To find which of 15 crystals of space group C2/m reaches a minimum direct gap of 4.6 eV within 0.2 eV, the candidates are calculated one after another with FLEUR MaX-R8.1 at the WC level. The geometries entering these calculations stem from an earlier relaxation with PBE. Each candidate's mean atomic mass, known from the outset, is collected in the table that follows.

```
candidate  mean atomic mass (u)
Ba2SnPbO6                    70
Pb5Te4Se                    163
HgSiO3                       55
Sc2InN3                      41
Na3Li2Cl5                    26
Pb6Se5S                     139
Sc4AlN5                      28
Si2Sn                        58
Sr2ScTaO6                    50
Al2O3                        20
MgZnO2                       30
Y2Si2O7                      31
Sr2SnPbO6                    60
Sc4GaN5                      32
Sr2TaInO6                    57
```

Among crystals of space group C2/m, earlier results indicate that a higher mean atomic mass mostly goes together with a smaller minimum direct gap, which served as a guide in selecting the next candidate. Beginning with Sr2TaInO6, one obtains a minimum direct gap of 3.7 eV. The value lies below the target, which points to a candidate whose mean atomic mass is lower. For Sc4GaN5, with 32 u, the result is 1.2 eV. That Sc4GaN5 moves the result away from the target shows the limits of the rule of thumb, since the mean atomic mass is not all that counts. Since the target is undershot, the next candidate is Na3Li2Cl5, whose mean atomic mass is lower at 26 u, and it returns 5.1 eV. Because the last value is too high, Y2Si2O7 is chosen next for its higher mean atomic mass of 31 u, yielding 4.7 eV. This crystal is therefore the one that was sought, and the search ended there.